**Screening crystals that contain copper by phonon-limited resistivity at 300 K**

We searched 14 crystals that contain copper for one with a phonon-limited resistivity at 300 K of 5.50 μΩ cm, within 0.70 μΩ cm, computing the phonon-limited resistivity at 300 K of each candidate in turn with r2SCAN in the unnamed code.

Earlier calculations give the Fermi velocity of each candidate, listed below.

| candidate | structure | mean Fermi velocity (×10⁵ m/s) |
|---|---|---|
| Al2CuRu | P4/mmm | 6.99 |
| TaCu2 | P6/mmm | 5.47 |
| CuSn | NiAs type | 11.95 |
| CuAg2 | I4/mmm | 10.94 |
| LaCu2 | P6/mmm | 5.70 |
| CuMo3 | Cu3Au type | 6.88 |
| TiAlCuRh | F-43m | 3.08 |
| CuIr | WC type | 3.09 |
| TiCu2 | P6/mmm | 4.33 |
| TaCo2Cu | P4/mmm | 4.35 |
| AlCuIr | P3m1 | 5.99 |
| TaAlNiCu | P4mm | 4.70 |
| CuPtMo2 | Pmm2 | 4.09 |
| Al2NiCu | Heusler | 10.56 |

In earlier results for crystals that contain copper, the phonon-limited resistivity at 300 K was mostly lower where the Fermi velocity was higher. The search uses this as a guide.

1. The search began with LaCu2, with a result of 19.46 μΩ cm.
2. The result exceeds the target, so the next choice was Al2NiCu, with its higher Fermi velocity of 10.56 ×10⁵ m/s. It gives 5.32 μΩ cm.

The target, 5.50 μΩ cm, is thus matched within the tolerance, and the search ends with this crystal after two runs.